Finding the biaxial strain in the (001) plane that gives ZnSiO3 (Cm) a target in-plane stress

The question is at which biaxial strain in the (001) plane the in-plane stress of ZnSiO3 (Cm) reaches −3.0 GPa, within 0.6 GPa. I approached it with PBEsol calculations in VASP. The available settings are limited to -2, -1, +1 and +2 %, so the answer has to be taken from among these.

At +2 %, the calculation gives 5.4 GPa. Because more stretching needs more tensile stress, and the current value is too high, the appropriate next step is −1 %. The run there gives −3.0 GPa. With the result inside the tolerance, the search stops at this point.